# A numerical search through crystals of space group F222 for a wanted Young's modulus

Aim: a crystal among 9 crystals of space group F222 with a Young's modulus of 220 GPa, within 5 GPa. Method: PET-MAD-S 1.6 in UPET, one candidate at a time. From earlier calculations I already have the mean nearest-neighbour distance for every candidate:

```
candidate   mean nearest-neighbour distance (Å)
Cd2CuAuPb2                                 2.87
TiNbGe4                                    2.63
ZrNbGe4                                    2.68
ZrTiSi2Ge2                                 2.63
HfWSi4                                     2.57
TiVSi4                                     2.49
ZrWSi4                                     2.58
HfTiSi4                                    2.58
TiWSi4                                     2.52
```

For crystals of space group F222, earlier results show the mean nearest-neighbour distance and the Young's modulus mostly moving in opposite directions: a larger mean nearest-neighbour distance, a lower Young's modulus. I choose the candidates with this in mind. The first candidate is Cd2CuAuPb2, which gives 31 GPa. The value is below the target. I move to TiNbGe4, whose mean nearest-neighbour distance is smaller (2.63 Å), and obtain 219 GPa. The result is close enough to 220 GPa, so this crystal is my answer.